Target: a lattice parameter c of 9.89 Å for Ba2Zr6BCl17 (I4/m), within 0.01 Å. Setting: pressure. Method: MACE-MPA-0+D3(BJ) in MACE. Calculations are available only at 0, 0.5, 1 and 1.5 GPa.

The search begins at 0 GPa, with a result of 9.94 Å. The current result is too high. It is known that pressure usually shortens the lattice parameters. The search therefore moves to 1 GPa, which gives 9.85 Å.

A straight line through the last two runs reaches the target at about 0.56 GPa. The nearest available setting is 0.5 GPa. It gives 9.89 Å. The result lies within the tolerance. The search ends after three runs.